**Finding the strain along [0001] under uniaxial stress that gives PbTiO3 (R3m) a chosen uniaxial stress**

The task here is to find the strain along [0001] under uniaxial stress that brings the uniaxial stress of PbTiO3 (R3m) to -3.35 GPa, with a tolerance of 0.30 GPa. The answer comes from calculations with MACE-MPA-0 using MACE 0.3.16. Calculations are available only at the following settings: -2, -1, +1 and +2 %.

At +1 %, the first calculation gives 1.60 GPa. The value so far is too high. Since more stretching needs more tensile stress, the next setting should lie on the side this indicates, so we try -1 %. It gives -1.64 GPa. If we draw a straight line through the last two results, it meets the target near -2.1 %. We run at -2 %, the closest setting available, and obtain -3.32 GPa. With -3.32 GPa at -2 %, the target of -3.35 GPa is reached, after three runs in all.